**Finding the biaxial strain in the (110) plane that gives C (diamond) a chosen density**

This search asks which biaxial strain in the (110) plane gives C (diamond) a density of 3.339 g/cm³, with a tolerance of 0.010 g/cm³. The answer comes from a series of calculations with PBE in VASP. Only 0, +1, +2 and +3 % are available as settings for the runs, and any answer must be chosen from among them.

The first run is made at 0 % and gives a value of 3.497 g/cm³.
Since the result so far is too high and since stretching a crystal usually lowers its density, the sensible next step is +1 %. Running it gives 3.432 g/cm³.
If we draw a straight line through the two most recent results, it meets the target near +2.4 %. We therefore run at +2 %, the closest available setting, and get 3.369 g/cm³.
We moved the right way, but the target has not been reached yet. The next run, further on at +3 %, gives 3.307 g/cm³.
The target 3.339 g/cm³ lies between the results for +2 % and +3 %, which are neighbouring settings, yet neither result falls within the tolerance. The closer of the two is +2 %, with 3.369 g/cm³. A straight line between the two results would reach the target at about +2.5 %.

All the runs from this walk-through are gathered in the next table, listed from first to last.

\begin{tabular}{lr}
\hline
strain (\%) & density (g/cm³) \\
\hline
0 & 3.497 \\
1 & 3.432 \\
2 & 3.369 \\
3 & 3.307 \\
\hline
\end{tabular}